Of 8 crystals of space group R3m, one with a degree of spin polarisation near the Fermi level of 65.9 %, within 2.0 %, is sought. Each candidate is calculated in turn with AM05 in SIESTA 5.4.2. The geometries used here come from a relaxation with PBE. Known in advance, the mean atomic mass of every candidate:

\begin{tabular}{lr}
\hline
candidate & mean atomic mass (u) \\
\hline
K2MoBr3Cl3 & 58 \\
CrRuCN & 45 \\
Na2MoBr3Cl3 & 54 \\
Cs2MoBr3Cl3 & 79 \\
VCrCN & 32 \\
Al2CoCu & 44 \\
CrMoCN & 43 \\
MnBiO3 & 62 \\
\hline
\end{tabular}

The choice is guided by earlier results for crystals of space group R3m, in which those with a higher mean atomic mass mostly also have a higher degree of spin polarisation near the Fermi level.

Starting with Na2MoBr3Cl3, the degree of spin polarisation near the Fermi level comes out as 100.0 %.

The result exceeds the target. Next: CrMoCN, whose mean atomic mass is lower (43 u). Result: 10.7 %.

The last two results, joined by a straight line, place the target near a mean atomic mass of 50 u. CrRuCN, with 45 u, comes nearest and gives 48.7 %.

After three runs, the search ends without a match. The results and the search rule place the required mean atomic mass between 45 u and 54 u, and none of the untried candidates falls in that range. The nearest value obtained is CrRuCN's, 48.7 %.